Which share of Si replaced by Hf gives SiO2 (rutile) a lattice parameter c of 3.20 Å, within 0.03 Å? Runs with PBEsol in VASP 6.6.1 are carried out until this is settled. The setup permits calculations at 0, 25, 50, 75 and 100 %, and no other values can be chosen.

We begin at 0 % and obtain 2.68 Å. An extreme setting was tried first. Its result falls short of the target, which leaves settings on one side only. Next: 50 %, with 2.98 Å. From the last two runs, a linear estimate gives about 87 %. The next run is made at 75 %, the setting closest to it, with the result 3.08 Å. The direction is correct, yet the step was too small. We proceed to 100 % and obtain 3.20 Å. The result falls within the tolerance, and the search stops after four runs.